# Biaxial strain in the (0001) plane and the strain normal to the plane of Si2GeSn2 (R3m)

This section asks one question. What biaxial strain in the (0001) plane gives Si2GeSn2 (R3m) a strain normal to the plane of 0.630 %, within 0.100 %? Runs with PET-MAD-S 1.6 in UPET 0.3.1 settle it. Only the settings -2, -1, +1 and +2 % are available for runs.

A first run at −2 % gives 1.154 %.

The current result is too high. Because a crystal that is stretched in a plane usually gets thinner across it, the search turned to −1 %, which gave 0.593 %.

The value falls within the tolerance. The search took two runs in all.

An interpolation between the runs gives about −1.07 % for exactly 0.630 %.